Question: at which pressure does the mean nearest-neighbour distance of BaSe (rock salt) reach 3.1544 Å, within 0.0080 Å? Calculations with MS2 in VASP answer it. The only available settings are 0, 2, 4 and 8 GPa.

The first run, at 2 GPa, gives 3.2605 Å.

Because pressure usually brings the atoms closer together, a value that is too high points to 8 GPa as the next setting. It gives 3.1515 Å.

This meets the target of 3.1544 Å within tolerance, and no further runs are needed.